The aim here is to find the pressure for which Tc (hcp) has a density of 11.164 g/cm³, to within 0.030 g/cm³. Calculations were carried out with the chgnet package at the CHGNet 0.3.0 level. Runs are available at 0, 5, 10 and 20 GPa and at no other settings.

We began at 5 GPa, which yields 11.337 g/cm³.

Given that pressure raises the density, and that the value found so far is too high, the search continues at 0 GPa. The result there is 11.168 g/cm³. With the target of 11.164 g/cm³ now matched within the tolerance, the search ends after two runs.